Using MS2 in GPAW, we calculate the minimum direct gap of 13 single layers one by one until a value of 1.898 eV, within 0.070 eV, is found. Values of mean nearest-neighbour distance for all candidates, known from earlier calculations, are collected in the table below.

| candidate | mean nearest-neighbour distance (Å) |
|---|---|
| Ga2SeS | 2.409 |
| ScAsTeSe2 | 2.731 |
| GeC | 1.867 |
| ZrPtSe2S2 | 2.465 |
| WMoSe4 | 2.519 |
| SnS | 2.563 |
| GeSb2Se4 | 2.755 |
| WMoS4 | 2.403 |
| WMoTe4 | 2.700 |
| SbAsSe3 | 2.717 |
| GaInSe2 | 2.555 |
| GaGeTe | 2.512 |
| WS2 | 2.407 |

The choice of candidates follows a trend from earlier results for single layers: a larger mean nearest-neighbour distance mostly comes with a smaller minimum direct gap.

For GaInSe2, the first candidate, the minimum direct gap comes out as 2.109 eV. This is above the target, so a crystal with a larger mean nearest-neighbour distance is next: SnS, with 2.563 Å. It gives 1.864 eV. With a result matching 1.898 eV, this crystal is the one sought, identified after two runs.